Finding the shear strain between [110] and [001] at which Cu3Au (Cu3Au type) reaches the wanted mean nearest-neighbour distance

The question is at which shear strain between [110] and [001] the mean nearest-neighbour distance of Cu3Au (Cu3Au type) reaches 2.6617 Å, within 0.0010 Å. I answer it with PBE calculations in SIESTA. The available runs cover 0, +0.75, +1.5 and +2.25 %, with nothing in between.

Starting at 0 %, I get a value of 2.6758 Å.

The first run was made at an extreme of the available settings, and the value obtained was too high. Only the settings on one side therefore remain, and +0.75 % is taken next. It gives 2.6686 Å.

A straight line through the last two runs reaches the target at about +1.47 %. The nearest setting available is +1.5 %, and it gives 2.6616 Å.

It falls within the tolerance, which ends the search after three runs.